The question here is which of 11 crystals of space group Pmm2 has a maximum zone-centre phonon frequency without LO shift of 770.36 cm⁻¹, within 30.00 cm⁻¹. The maximum zone-centre phonon frequency without LO shift is calculated with MACE-MPA-0 in MACE, one candidate at a time. We already have the mean nearest-neighbour distance of every candidate from earlier calculations. These values are:

| candidate | mean nearest-neighbour distance (Å) |
|---|---|
| Co3Ag3Sn2 | 2.6520 |
| MnCoPt6 | 2.7245 |
| Mg2TiSnO6 | 1.9398 |
| Hf3TiSe8 | 2.5783 |
| In5BN6 | 1.9732 |
| Ba2ZnGeO5 | 2.0691 |
| Mn2Ni6Pd3Pt | 2.5840 |
| ZrHfTi2N4 | 2.1834 |
| BaCaNb2O6 | 2.1623 |
| Ta3Co5Rh2Ru2 | 2.6486 |
| Sr2HfTiO6 | 2.1014 |

Earlier results for crystals of space group Pmm2 show that those with a larger mean nearest-neighbour distance mostly have a lower maximum zone-centre phonon frequency without LO shift. This guides the choice of the next candidate.

Starting with In5BN6, we obtain 935.57 cm⁻¹. Since the result exceeds the target, the next choice is BaCaNb2O6, whose mean nearest-neighbour distance of 2.1623 Å is larger. It yields 588.18 cm⁻¹. A straight line through the last two results puts the target at a mean nearest-neighbour distance of about 2.0631 Å. Of the remaining candidates, Ba2ZnGeO5 comes nearest (2.0691 Å), and it gives 742.48 cm⁻¹. So this is the crystal that was looked for, and no further candidates need to be checked.